The aim is to find, among 11 crystals of space group Pmmm that contain chlorine, a crystal with a density of 3.669 g/cm³, to within 0.050 g/cm³. Each candidate is calculated in turn with PBE in VASP. Each candidate's mean atomic mass is known in advance. The table gives it.

| candidate | mean atomic mass (u) |
|---|---|
| Cs2Pb2I3Cl3 | 117 |
| Cs2SnPbI5Cl | 126 |
| CsSnI2Cl | 108 |
| Cs2Ba2I3Cl3 | 103 |
| Cs2Sn2Br3Cl3 | 85 |
| Cs2SnPbICl5 | 90 |
| Tl2SnPbICl5 | 104 |
| CsCdI2Cl | 107 |
| K2SnPbICl5 | 71 |
| CsGeI2Cl | 99 |
| Cs2Sn2I3Cl3 | 99 |

Earlier results for crystals of space group Pmmm that contain chlorine show that those with a higher mean atomic mass mostly have a higher density. I use this to guide the choice.

I start with Cs2SnPbICl5, which gives 3.756 g/cm³.

Above the target, so the next candidate should have a lower mean atomic mass. Cs2Sn2Br3Cl3, at 85 u, gives 3.690 g/cm³.

This is the crystal I was looking for, so the search ends here.